Which of 9 films that contain gallium has a band gap of 1.103 eV, within 0.060 eV? The band gap is calculated with PBEsol in VASP, one candidate at a time. The mean nearest-neighbour distance of every candidate has been calculated before. These values appear in the table.

```
candidate          crystal structure                     film  mean nearest-neighbour distance (Å)
AlGa4As3P2(11-20)                R3m                    7.9 Å                                 2.38
Ga3As2P(100)                  Pmn2_1                    4.0 Å                                 2.35
Ga2InBiSb2(11-20)               P3m1                    6.7 Å                                 2.70
AlGa2Sb2As(100)                I-4m2                    8.0 Å                                 2.70
Ga4In2Au3(111)                     –  10 Å, In at the surface                                 2.66
Al3GaInP5(11-20)                 R3m                    5.9 Å                                 2.36
GaSb(100)                      I-4m2                    5.4 Å                                 2.88
Sc2GaInO6(10-10)               P-3m1                    8.7 Å                                 2.03
Ga2In3AsP4(010)                 Imm2                    4.1 Å                                 2.40
```

The choice is guided by earlier results. For films that contain gallium, a larger mean nearest-neighbour distance mostly means a smaller band gap.

We start with Ga3As2P(100), which gives 1.598 eV. Since the result is too high, the next choice is Ga4In2Au3(111), with a larger mean nearest-neighbour distance of 2.66 Å. The calculation gives 0.000 eV. A straight line through the two latest results hits the target at a mean nearest-neighbour distance of roughly 2.45 Å. The best match left is Ga2In3AsP4(010) with 2.40 Å. Its value is 1.236 eV. The search ends without a match. The results so far and the search rule place the wanted mean nearest-neighbour distance between 2.40 Å and 2.66 Å. None of the untried candidates falls in that range. The closest result was 1.236 eV, for Ga2In3AsP4(010).